This search concerns NaLiNb2Se6 (R32): which pressure brings its lattice parameter c to 16.74 Å, within 0.04 Å? Each run is a calculation with PBE in GPAW. Calculations are possible at 0, 1.5, 3 and 6 GPa and at no other settings.

The search begins at 0 GPa, with a result of 17.06 Å. It is known that pressure usually shortens the lattice parameters. With the current value too high, this points to 3 GPa as the next setting, which gives 16.61 Å.

Drawing a straight line through the last two results places the target at about 2.1 GPa. The run is made at 1.5 GPa, the nearest setting, and gives 16.83 Å. The settings 1.5 GPa and 3 GPa are adjacent, and the target, 16.74 Å, falls between their results. Neither lies within the tolerance, so the search ends without a match. The nearest result is that of 1.5 GPa, 16.83 Å. Linear interpolation places the target at about 2.1 GPa.